**Tuning the mean nearest-neighbour distance of K2BaSi4 (Ima2) through the biaxial strain in the (001) plane**

The aim is to find the biaxial strain in the (001) plane at which the mean nearest-neighbour distance of K2BaSi4 (Ima2) reaches 2.8153 Å within 0.0007 Å. Each run uses PBE in the unnamed plane-wave code. Only the settings -0.75, 0, +0.75 and +1.5 % are available for calculation.

A first calculation at 0 % gives 2.8049 Å. The last result was too low. The relevant physical fact is that stretching a crystal usually moves its atoms apart. Accordingly, +1.5 % was chosen next. This run gave 2.8151 Å. This is within the tolerance. The search is complete.